At which thickness of a film with (100) faces does the density of states near the Fermi level of VRuN (I-4m2) reach 0.709 states/eV per atom, within 0.010 states/eV per atom? We answer this with PBE calculations in the unnamed code. The setting must come from the list 4, 6.1, 8.1 and 10.1 Å, as these are the only values at which a run is possible.

We begin at 8.1 Å and obtain 0.734 states/eV per atom.

The result lies above the target. Since a single run does not show the direction, we try 10.1 Å next and obtain 0.708 states/eV per atom.

This lies within the tolerance, and the search ends after two runs.